## Setting the lattice parameter c of Ba5Ta2Nb2O15 (P-3m1) by way of the share of Ba replaced by Sr

The question is at what share of Ba replaced by Sr the lattice parameter c of Ba5Ta2Nb2O15 (P-3m1) equals 11.82 Å, give or take 0.02 Å. Each run is an r2SCAN calculation in the unnamed code. Calculations can be done at 0, 40, 60, 80 and 100 % and at no other setting.

The first run, at 100 %, gives 11.51 Å.

We started at the end of the range, and the result came out too low. That leaves settings on one side only. Next is 80 %, which gives 11.62 Å.

Going by a straight line through the last two results, the target should be near 44 %. At 40 %, the nearest setting, we get 11.71 Å.

The last step helped but fell short, so we go on to 0 %, which gives 11.82 Å.

That is within the tolerance, so the search stops here.